Calculations with r2SCAN in VASP were used to determine the strain along [0001] under uniaxial stress at which NaYbS2 (R-3m) attains a uniaxial stress of -1.4 GPa, within 0.1 GPa. Only the settings -2, -1, +1 and +2 % are accessible in the present set of runs.

We started at +1 %, which gives 0.7 GPa.

At this stage the result was too high. It is known that more stretching needs more tensile stress, so -2 % was chosen next, giving -1.4 GPa.

The result agrees with the target of -1.4 GPa within the tolerance, so the search stopped here.